This report covers a search for the pressure that gives SbP (rock salt) a density of 5.78 g/cm³ within 0.03 g/cm³, based on PBE calculations in the unnamed code. No settings other than -2, -1, 0, 0.3, 1.5, 5 and 7.5 GPa can be run.

The first run, at 0.3 GPa, gives 5.70 g/cm³.

Status: the value is too low. It is known that pressure raises the density. Setting 1.5 GPa lies on the side this indicates, and its result is 5.78 g/cm³.

That meets the target of 5.78 g/cm³ within the set tolerance, so no further runs are needed.